### Finding the share of Ge replaced by C that gives Ge (diamond) a chosen mean nearest-neighbour distance

For Ge (diamond), I searched for the share of Ge replaced by C that gives a mean nearest-neighbour distance of 2.10 Å within 0.04 Å, using calculations with PBEsol in VASP. My calculations are limited to the settings 0, 37.5, 50, 87.5 and 100 %.

For a starting point I chose 100 %. This gave 1.54 Å. I began with the extreme setting, but the value it gave was too low. All remaining settings lay on one side of it. With 50 % I obtained 1.98 Å. I drew a straight line through my last two results, which crosses the target near 36 %. The nearest setting available was 37.5 %, giving 2.08 Å. Because this result is within the tolerance of the target, I did not need any further runs.